The task is to find the biaxial strain in the (001) plane that brings the minimum direct gap of ZnSe (zinc blende) to 2.288 eV, within 0.010 eV, with G0W0@PBE calculations in VASP. All structures used here had previously been relaxed with PBEsol. No settings other than -2, -1, 0, +1 and +2 % were accessible to the calculations.

The initial run at -2 % yields 2.401 eV.
The value from the first run, made at an extreme setting, exceeds the target. With the search thus confined to one side, 0 % follows and gives 2.388 eV.
The step moved toward the target without reaching it. Going further, to +1 %, gives 2.290 eV.
The result meets the target of 2.288 eV within the tolerance, so the search stops here.